**Finding the share of Ga replaced by B that gives ScAlGa2N4 (P3m1) a prescribed lattice parameter a**

At what share of Ga replaced by B does the lattice parameter a of ScAlGa2N4 (P3m1) come to 3.1828 Å? A result within 0.0200 Å is accepted, and each run is made with r2SCAN in VASP. Calculations can be carried out at the following settings only: 0, 16.7, 66.7, 83.3 and 100 %.

At 0 %, the calculation yields 3.2405 Å. The value from the first run, made at a limiting setting, is too high. The search is thus confined to one side, and 66.7 % is tried next, giving 3.0235 Å. A straight line through the last two runs reaches the target at about 18 %. The nearest available setting is 16.7 %, which gives 3.1892 Å. The required value, 3.1828 Å, is reproduced within the tolerance, and the search is concluded.